**Finding the strain along [1-100] under uniaxial stress at which Sc2AlGaO6 (P-6m2) reaches a target volume per atom**

For Sc2AlGaO6 (P-6m2), where does the volume per atom hit 10.64 Å³, to within 0.01 Å³, as we vary the strain along [1-100] under uniaxial stress? We find out with r2SCAN in the unnamed plane-wave code. We're limited here, because the only settings available for a run are -2.25, -1.5, -0.75 and 0 %.

We start at 0 %, which gives 10.67 Å³.

What we have so far is too high. Physics helps here: stretching a crystal usually gives it more volume. Following that, the next setting is −0.75 %, and it gives 10.64 Å³. This lands close enough to 10.64 Å³, so we are done after two runs.